Finding the strain along [0001] under uniaxial stress at which MgSiO3 (R-3) reaches a target uniaxial stress

Calculations with r2SCAN+rVV10 in the unnamed code are used to determine the strain along [0001] under uniaxial stress at which the uniaxial stress of MgSiO3 (R-3) equals -5.214 GPa, within a tolerance of 0.700 GPa. Each run must use one of the following settings: -2, -1, +1 and +2 %.

A first calculation is made at +1 %. The result is 3.551 GPa. The value obtained so far is too high. Since more stretching needs more tensile stress, the next run uses -2 %, which gives -7.354 GPa. According to a straight line through the last two points, the target lies at roughly -1.4 %. At -1 %, the nearest available setting, the value is -3.626 GPa. The settings -2 % and -1 % are neighbours, and the target of -5.214 GPa lies between their results, but neither result is within the tolerance. The closer of the two is -1 %, with -3.626 GPa. A straight line between the two results reaches the target at about -1.4 %.

The table below lists all runs described above, in the order in which they were carried out.

```
strain (%)  uniaxial stress (GPa)
1                           3.551
-2                         -7.354
-1                         -3.626
```